Candidates: 12 crystals of two elements. Target mean nearest-neighbour distance: 1.562 Å, within 0.030 Å. Method: PET-MAD-S 1.6 in UPET 0.3.1, one candidate at a time.

Below, each candidate appears with its known mean atomic mass.

```
candidate,structure,mean atomic mass (u)
RhRu,WC type,102
BaIn3,Cu3Au type,120
AgSn2,I4/mmm,115
InN,wurtzite,64
CaF2,P6_3/mmc,26
CdSb4,P2_1/c,120
Li5Sn7,I4mm,72
TiMo5,P4/mmm,88
MgC2,I4/mmm,16
YGa3,P6_3/mmc,75
WMo4,Fmmm,114
In2Au,antifluorite,142
```

For crystals of two elements, mean atomic mass and mean nearest-neighbour distance tend to rise together. Earlier results show a higher mean atomic mass mostly paired with a larger mean nearest-neighbour distance. This steers the choice.

1. AgSn2 is calculated first. It gives 3.033 Å.
2. The result exceeds the target. So the search moves to a lower mean atomic mass, picking CaF2 (26 u). The result is 2.364 Å.
3. That is too high. The next candidate has a lower mean atomic mass: MgC2, at 16 u. It gives 1.562 Å.

This is the crystal sought. The search ends.